To find the biaxial strain in the (001) plane for which the minimum direct gap of GeSnO4 (Pmn2_1) equals 0.608 eV within 0.020 eV, we run a series of PBEsol calculations in GPAW. All calculations start from structures that had already been relaxed with PBE. The calculations are limited to a fixed set of settings, namely -2.4, -1.6, -0.8 and 0 %.

The search begins at -2.4 %, with a result of 0.786 eV. With the first run already at an end of the range and its value too high, there was just one direction left to go. Moving that way to -0.8 % gave 0.483 eV. A straight line through the last two runs reaches the target at about -1.46 %. The nearest available setting is -1.6 %, which gives 0.621 eV. This meets the tolerance, and the search ends here, having taken three runs in total.